**Maximum zone-centre phonon frequency without LO shift across crystals of three elements and the search for a target value**

Among 12 crystals of three elements, I looked for one with a maximum zone-centre phonon frequency without LO shift of 319.7 cm⁻¹ to within 30.0 cm⁻¹. The calculations were done with PET-OMat-S in UPET 0.3.1, one candidate at a time.

Earlier calculations give the volume per atom for every candidate, as follows:

| candidate | volume per atom (Å³) |
|---|---|
| AlCoNi (P3m1) | 11.8 |
| V3C2F (P-4m2) | 11.0 |
| Al4InN5 (Immm) | 9.4 |
| Ta2MoO8 (Cmm2) | 14.1 |
| PdPt2Te3 (Cmc2_1) | 22.3 |
| La2AlAg5 (R-3m) | 22.8 |
| YIn5N6 (C2/m) | 13.4 |
| TaAsP (C2/m) | 17.4 |
| TaNb2C3 (P-3m1) | 11.4 |
| Ni2SbBr (P-4m2) | 20.8 |
| B4PN3 (Amm2) | 7.4 |
| NbAlB4 (Pmmm) | 9.0 |

Earlier results for crystals of three elements show that those with a larger volume per atom mostly have a lower maximum zone-centre phonon frequency without LO shift, so I used that to guide the choice.

Starting with Al4InN5, the result was 745.8 cm⁻¹. Since the result is above the target, I moved to a larger volume per atom and took TaAsP (17.4 Å³), which gave 334.3 cm⁻¹. That matches the target of 319.7 cm⁻¹ within the tolerance, so this is the crystal I was looking for. It took two runs to find it.